The aim here is to find the biaxial strain in the (001) plane for which VGa (Cmcm) has a density of 7.33 g/cm³, within 0.01 g/cm³, using HSE06 calculations in the unnamed plane-wave code. Runs are limited to -1.5, -0.75, 0, +0.75 and +1.5 %, and no intermediate settings are available.

A first calculation is made at 0 % and gives 7.21 g/cm³. So far the value is too low. It is known that stretching a crystal usually lowers its density. The search therefore moves to -1.5 %, which gives 7.33 g/cm³. The result is within the tolerance of the target value, so no further runs are needed.